**Identifying crystals of space group Pmm2 with a target formation energy**

From a pool of 12 crystals of space group Pmm2, one candidate at a time is calculated with WC in SIESTA 5.4.2, with the goal of finding a formation energy of −1.5177 eV/atom to within 0.0900 eV/atom. The candidates and their known values of the mean atomic mass are given in the following table.

| candidate | mean atomic mass (u) |
|---|---|
| HfNbW2C4 | 85.89 |
| TiWO5 | 44.53 |
| Ga2In2AsP3 | 67.12 |
| TiVGe2 | 61.02 |
| Lu2Zn3In3 | 111.32 |
| HfTi3Si2Ge2 | 65.44 |
| TaNb2VN4 | 59.22 |
| Zn4TeSe2S | 72.39 |
| ZnPbSeS | 95.90 |
| ZrTi2Pb3O9 | 63.50 |
| Lu2Al3In3 | 96.92 |
| TaNb3N4 | 64.46 |

Previous results for crystals of space group Pmm2 reveal a positive correlation: those with a higher mean atomic mass mostly exhibit a higher formation energy. This informs the order of evaluation.

The first candidate, HfNbW2C4, gives a formation energy of −0.1801 eV/atom. As this exceeds the target, a crystal with a lower mean atomic mass is chosen next: TaNb2VN4, with 59.22 u, which gives −1.5640 eV/atom. The result for TaNb2VN4, −1.5640 eV/atom, meets the target, completing the search after two runs.